Which pressure gives CaCO3 (R-3c) a Poisson's ratio of 0.353, within 0.002? Calculations with PBEsol in VASP 6.6.1 settle this. The workflow accepts only 0, 2.5, 5 and 7.5 GPa as settings, so the answer has to come from this list.

We start at 0 GPa and get 0.323. We begin at the edge of the range and get a value that is too low. This leaves one direction open, so we continue with 2.5 GPa and obtain 0.340.

From the last two runs, a linear estimate gives about 4.4 GPa. The nearest setting we can use is 5 GPa, and it gives 0.353. This lies within the tolerance, so the search stops here after three runs.

Here are all of these runs in one table, in the order we ran them.

| pressure (GPa) | Poisson's ratio |
|---|---|
| 0 | 0.323 |
| 2.5 | 0.340 |
| 5 | 0.353 |